The aim is to find, among 9 crystals that contain mercury, one with a bulk modulus of 80 GPa, within 1 GPa. Candidates are calculated one after the other with PET-MAD-S 1.6 in UPET 0.3.1. Each candidate has a volume per atom from earlier calculations. These are listed below.

```
candidate	structure	volume per atom (Å³)
ZnHgSe2	P3m1	26.1
Zn3HgTeSe3	Cm	25.8
Mg2Cd2HgSe5	P3m1	28.1
Mg5Hg3SeS7	P3m1	24.4
AlGaHgSe4	I-4	26.2
Cd2HgS3	P3m1	25.6
HgTe	wurtzite	35.6
Mg4HgTe5	R3m	34.1
MgCuHg	Imma	17.7
```

For crystals that contain mercury, earlier results link a larger volume per atom to a lower bulk modulus in most cases. Candidates are chosen with this in mind.

The calculation for HgTe comes first and yields 39 GPa.

Since the value is below the target, the search moves to a smaller volume per atom. MgCuHg, at 17.7 Å³, yields 80 GPa.

This crystal is the one sought, and the search stops after two runs.